The aim here is to find the shear strain between [001] and [110] for which CoSi2 (fluorite) has a Fermi velocity of 7.216 ×10⁵ m/s, within 0.010 ×10⁵ m/s, using PBE calculations in VASP. Runs are limited to 0, +1.5, +3 and +4.5 %, and no intermediate settings are available.

Starting at 0 %, we obtain 7.389 ×10⁵ m/s. A value that is too high at the outermost setting leaves only one direction for the search. The next run therefore used +1.5 %, and the value obtained was 7.305 ×10⁵ m/s. A straight line through the last two runs reaches the target at about +3.1 %. The nearest available setting is +3 %, which gives 7.216 ×10⁵ m/s. The deviation from the target is now within the tolerance. In all, three runs were made.